### Reaching a chosen minimum direct gap in C (diamond) by adjusting the shear strain between [001] and [110]

For C (diamond), the shear strain between [001] and [110] giving a minimum direct gap of 5.00 eV within 0.03 eV is sought through PBEsol calculations in VASP. Within this study, simulations are restricted to 0, +1.12, +2.25 and +3.38 %.

We start at 0 % and obtain 5.56 eV. Starting from the outermost setting produced a result that was too high. This leaves one side of the range, and +2.25 % is tried next, giving 5.19 eV. From a straight line through the two latest results, the target lies near +3.4 %. We use +3.38 %, the closest setting, and obtain 5.00 eV. The search ends at +3.38 % with 5.00 eV, after three runs.